Among 10 crystals that contain lithium, I wanted to find one with an effective electron mass of 0.369 mₑ, allowing 0.020 mₑ. Rather than calculating all of them, I computed the effective electron mass with HSE06 in VASP 6.6.1 for one candidate after another.

Earlier calculations provide the band gap of every candidate, and I collect them here.

\begin{tabular}{lrr}
\hline
candidate & structure & band gap (eV) \\
\hline
Li2Se & Pn-3m & 3.50 \\
KLiHgTe2 & I-4m2 & 1.34 \\
LiAlCd2Te4 & I-42m & 2.39 \\
KLiZnTe2 & I-4m2 & 2.36 \\
Li8SiSnO8 & Amm2 & 5.30 \\
KLiMgTe2 & I-4m2 & 3.00 \\
LiInCd2Se4 & I-42m & 2.10 \\
Li2Ga2TeSe3 & C2 & 2.94 \\
Sr2LiAuO4 & P4/mmm & 3.04 \\
LiCdAgSiSe4 & I-4 & 2.11 \\
\hline
\end{tabular}

To choose among the candidates, I rely on a trend seen in earlier results for crystals that contain lithium: where the band gap is larger, the effective electron mass is mostly larger as well.

The first candidate is Li8SiSnO8, with an effective electron mass of 0.654 mₑ.

The result is above the target. Moving to a smaller band gap, I took Li2Se, at 3.50 eV, which gives 0.364 mₑ.

With 0.364 mₑ, Li2Se lies within the tolerance of the target, and the search ends after two runs.